Here we look for a biaxial strain in its plane that brings the band gap of Sb2Te2Se (single layer) to 0.627 eV. The tolerance is 0.020 eV. The runs use PBE in GPAW. Pick from 0, +1.2, +2.4 and +4.8 %. Those are the only settings we can run.

First run: at +1.2 %, we get 0.516 eV.

The result is too low. To see which way to go, we need a second run. At +2.4 % we get 0.405 eV.

A straight line through the last two runs reaches the target at about 0.0 %. The nearest available setting is 0 %. It gives 0.628 eV.

That falls within the tolerance. We are done after three runs.